### Search among crystals that contain selenium for a crystal with a prescribed minimum direct gap

It was to be determined which of 10 crystals that contain selenium has a minimum direct gap of 2.937 eV within 0.070 eV. Candidates were calculated one after the other using VASP 6.6.1 at the TPSS level. The calculations were based on structures relaxed in advance with PBE.

Known values of the mean atomic mass for the candidates are listed as follows.

| candidate | structure | mean atomic mass (u) |
|---|---|---|
| ZrHf3Se8 | P-4m2 | 104.87 |
| Sc2GeTe3Se | Imm2 | 89.19 |
| Cd3Pb2TeSe4 | Cm | 119.51 |
| Zn2Cd3TeSe4 | Cm | 91.15 |
| Mg3Zn5Se7S | Pm | 61.54 |
| Cd3Te2Se | P3m1 | 111.90 |
| Mg5TeSe3S | Imm2 | 51.81 |
| MgZnSeS | Pmm2 | 50.18 |
| Mg2SeS | P3m1 | 39.91 |
| TaVSe5 | Pm | 89.54 |

Among crystals that contain selenium, a higher mean atomic mass has mostly been found together with a smaller minimum direct gap in earlier results. The choice of the next candidate is guided by this. The search was started with TaVSe5. Its minimum direct gap was found to be 0.538 eV. Since the last result was too low, a candidate with a lower mean atomic mass was taken. For Mg2SeS (39.91 u), 2.908 eV was obtained. This crystal is therefore the one that was sought, and the search is ended.